The task: find the biaxial strain in the (0001) plane at which Ca2AsCl (P3m1) has a mean nearest-neighbour distance of 2.8423 Å, within 0.0010 Å. We use PBE+D3 in SIESTA for each run. Only a fixed set of settings can be run: -1.5, 0, +1.5 and +3 %.

We start at 0 %. The result is 2.8240 Å. The last value was too low. Since stretching a crystal usually moves its atoms apart, the right move is toward +3 %. The result there is 2.8423 Å. That is within the tolerance, so the search stops here.